Task: find which of 14 crystals of space group Pmm2 has a formation energy of -1.55 eV/atom, within 0.10 eV/atom. Formation energy is calculated one candidate at a time with MACE-MPA-0 in MACE. Earlier calculations provide the following mean nearest-neighbour distances for the candidates.

```
candidate      mean nearest-neighbour distance (Å)
ZrHf3                                        3.139
FeCo2Ni4Au                                   2.515
Cu2AgSn                                      2.759
RbLaSeO                                      2.625
Al6Co2NiCuPt2                                2.508
Ba2ZrTiO6                                    2.160
CsAlSO                                       2.238
KScZr2O6                                     2.113
AlIn3Sb4                                     2.769
MnFe2Co3Ni6                                  2.495
AlGaPN                                       2.071
Ba2CoAgAs2                                   2.773
MnCd3S4                                      2.498
Ta3Nb3Sn2                                    2.729
```

For crystals of space group Pmm2, earlier results link a larger mean nearest-neighbour distance to a higher formation energy in most cases. This trend guides which candidate comes next. The first candidate is FeCo2Ni4Au, with a formation energy of 0.05 eV/atom. The result is above target. Next is KScZr2O6, with a smaller mean nearest-neighbour distance of 2.113 Å, giving -3.14 eV/atom. Linear estimate: mean nearest-neighbour distance near 2.313 Å. The nearest remaining candidate, CsAlSO at 2.238 Å, gives -1.55 eV/atom. This is close enough to -1.55 eV/atom. The crystal sought has been found after three runs.